### Finding the biaxial strain in the (0001) plane that gives Cd4SeS3 (R3m) a target mean nearest-neighbour distance

At what biaxial strain in the (0001) plane does Cd4SeS3 (R3m) reach a mean nearest-neighbour distance of 2.546 Å, to within 0.001 Å? To find out, we run PET-OMat-S+D3(BJ) calculations in UPET 0.3.1 at several settings. Only the following settings are available for runs: -1, 0, +1 and +2 %.

We start at +2 % and get 2.563 Å.

The result so far is too high. Since stretching a crystal usually moves its atoms apart, the next run moves to +1 %, which gives 2.557 Å.

From the last two runs, a linear estimate lands at about -0.8 %. The closest setting we have is -1 %. There the value is 2.543 Å.

With the target bracketed by -1 % and +1 %, we pick 0 % from the range between them and obtain 2.550 Å.

No available setting meets the target. Neighbouring settings -1 % and 0 % bracket 2.546 Å, yet both results fall outside the tolerance. Of the two, -1 % comes closest at 2.543 Å, and linear interpolation puts the target near -0.6 %.